MACE-MPA-0 calculations in MACE, one candidate at a time, are used to find which of 13 crystals of space group Ima2 that contain oxygen reaches a mean nearest-neighbour distance of 1.867 Å within 0.020 Å. Each candidate's mean atomic mass is available beforehand:

| candidate | mean atomic mass (u) |
|---|---|
| ZrSiO4 | 30.6 |
| SnSiO4 | 35.1 |
| BaSrI2O | 98.9 |
| MgZn2HgO4 | 52.5 |
| Zn2GeSnO6 | 41.8 |
| MgZnO2 | 30.4 |
| SiGeO4 | 27.5 |
| SiO2 | 20.0 |
| HfSiO4 | 45.1 |
| GaBSO2 | 28.9 |
| CO2 | 14.7 |
| Ca2In2O5 | 43.3 |
| Ba2In2O5 | 64.9 |

Earlier results for crystals of space group Ima2 that contain oxygen show that a higher mean atomic mass mostly goes with a larger mean nearest-neighbour distance, which guides the choice.

1. The first candidate, SnSiO4, gives 1.734 Å.
2. Too low. A higher mean atomic mass is needed, so Ca2In2O5 (mean atomic mass 43.3 u) is calculated, giving 2.145 Å.
3. The linear estimate is a mean atomic mass of about 37.8 u. Zn2GeSnO6, whose mean atomic mass is 41.8 u, comes nearest and gives 1.867 Å.

This crystal fulfils the requirement, and the search is complete after three runs.